We sought the crystal among 9 films that contain boron whose minimum direct gap is 1.96 eV, within 0.05 eV. The minimum direct gap was calculated for one candidate at a time with PBEsol in VASP. The following table reports, for each candidate, the mean nearest-neighbour distance obtained in earlier calculations.

| candidate | crystal structure | film | mean nearest-neighbour distance (Å) |
|---|---|---|---|
| BC2N(110) | P222_1 | 5.1 Å | 1.392 |
| AlBN2(010) | Pmc2_1 | 5.0 Å | 1.635 |
| B2PN(11-20) | R3m | 5.8 Å | 1.573 |
| AlB2N3(11-20) | P3m1 | 8.2 Å | 1.563 |
| GaBSbAs(11-20) | R3m | 3.8 Å | 2.156 |
| LiBeBO3(010) | P-1 | 4.0 Å | 1.489 |
| GaBN2(11-20) | P3m1 | 7.2 Å | 1.603 |
| InBSb2(11-20) | P3m1 | 4.0 Å | 2.349 |
| GaBP2(11-20) | R3m | 3.5 Å | 1.978 |

The search is guided by a trend seen in earlier results for films that contain boron. In these, a larger mean nearest-neighbour distance is mostly accompanied by a smaller minimum direct gap.

The first calculation, for GaBSbAs(11-20), gave 1.26 eV. The last result fell short of the target. We therefore moved to a smaller mean nearest-neighbour distance and calculated GaBP2(11-20) (1.978 Å), obtaining 1.54 eV. A straight line through the last two results puts the target at a mean nearest-neighbour distance of about 1.711 Å. Of the remaining candidates, AlBN2(010) comes nearest, at 1.635 Å, and it gave 1.95 eV. It is therefore the crystal that was looked for. The search required three runs.